At which strain along [1-100] under uniaxial stress does LuAl3O6 (R3) attain a minimum direct gap of 4.835 eV, within a tolerance of 0.010 eV? Calculations with AM05 in SIESTA are used to answer this. All calculations were performed on structures that had been relaxed beforehand with PBE. Runs can be carried out at -1.6, -0.8, 0, +0.8 and +1.6 % only.

At +1.6 %, the starting point, the calculation returns 4.769 eV.

With the first run placed at the limit of the range and its value below the target, the choice of direction is fixed. The workflow proceeds to +0.8 %, for which the result is 4.832 eV.

This result is within the tolerance, and the search ends after two runs.